## Finding the biaxial strain in the (0001) plane at which CoNiPt2 (P3m1) reaches a target in-plane stress

The task is to bring the in-plane stress of CoNiPt2 (P3m1) to -19.98 GPa, within 2.00 GPa, by changing the biaxial strain in the (0001) plane. Each run is a PBEsol calculation in SIESTA 5.4.2. The available settings are -3, -1.5, +1.5 and +3 %. Runs at any other setting are not possible.

The first setting is +1.5 %. It gives 6.72 GPa. With the value too high, and knowing that more stretching needs more tensile stress, we choose -1.5 %. This run gives -7.77 GPa. By a straight line through the last two runs, the target lies near -4.0 %. The nearest setting is -3 %. It yields -18.77 GPa. This meets the target. The search is over after three runs.